### Determination of the strain along [001] under uniaxial stress that sets the volume per atom of Pb2SeS (P4/mmm)

This section determines the strain along [001] under uniaxial stress for which Pb2SeS (P4/mmm) has a volume per atom of 26.660 Å³, with a tolerance of 0.040 Å³. The calculations were done with VASP 6.6.1 at the PBEsol level. Permitted settings for the runs: -2, -1, 0, +1 and +2 %.

At 0 %, the calculated value is 27.096 Å³. Stretching a crystal usually gives it more volume, and the value so far is too high. The next run accordingly uses −2 % and yields 26.654 Å³. This is within the tolerance, and the search ends. For exactly 26.660 Å³, interpolation between the runs gives a setting of about −1.97 %.